Search for the pressure at which BP (zinc blende) reaches a given lattice parameter a

The search looks for the pressure that brings the lattice parameter a of BP (zinc blende) to 4.4525 Å within 0.0070 Å, using r2SCAN calculations in VASP. Only the settings 0, 5, 10 and 20 GPa are available for runs.

The search starts at 5 GPa with a result of 4.4906 Å. With the value too high, the search moves toward 20 GPa because pressure usually shortens the lattice parameters. That run gives 4.3864 Å. The linear estimate from the last two runs is about 10.5 GPa. The next run uses the nearest available setting, 10 GPa, and gives 4.4523 Å. With this result inside the tolerance, the search for 4.4525 Å is complete.